# Pressure needed for a given lattice parameter a in TiNbV2O8 (P2/m)

At which pressure does the lattice parameter a of TiNbV2O8 (P2/m) reach 4.5467 Å, within 0.0040 Å? Calculations with LDA in SIESTA 5.4.2 answer this. We can run at 0, 2.5, 5 and 7.5 GPa. No other settings are possible.

First run: at 0 GPa, the value is 4.5859 Å. The value so far is too high. We know that pressure usually shortens the lattice parameters. This points to 5 GPa as the next setting. It gives 4.5470 Å. This is within the tolerance of the target, 4.5467 Å. The search ends here, after two runs.